**Searching crystals of space group R3m for a target minimum direct gap**

Sought: a crystal among 12 crystals of space group R3m with a minimum direct gap of 2.37 eV, to within 0.10 eV. Calculations use PBE in SIESTA, one candidate after another. Before these calculations, all structures had been relaxed with PBEsol. The table gives the mean atomic mass, already known, for every candidate.

| candidate | mean atomic mass (u) |
|---|---|
| BaSrPI | 95.7 |
| AlInCdO4 | 45.5 |
| ScBiO3 | 60.4 |
| ScZnInO4 | 41.3 |
| ScZnGaO4 | 34.9 |
| Mg3GaInO6 | 32.1 |
| Zn2Ga2CdO6 | 43.5 |
| Al2O3 | 20.4 |
| ScZnAlO4 | 28.8 |
| Cd3HgTe3Se | 124.9 |
| ZrC | 51.6 |
| CdSnSeS | 85.5 |

The choice rests on earlier results for crystals of space group R3m, in which a higher mean atomic mass mostly comes with a smaller minimum direct gap.

The first candidate is Zn2Ga2CdO6, and its minimum direct gap comes out as 0.32 eV. That is too low, so a crystal with a lower mean atomic mass comes next: Al2O3, with 20.4 u. It gives 4.22 eV. A straight line through the last two results puts the target at a mean atomic mass of about 31.4 u. Of those left, Mg3GaInO6 comes nearest (32.1 u), and it gives 2.32 eV. This crystal meets the target within the tolerance, which ends the search.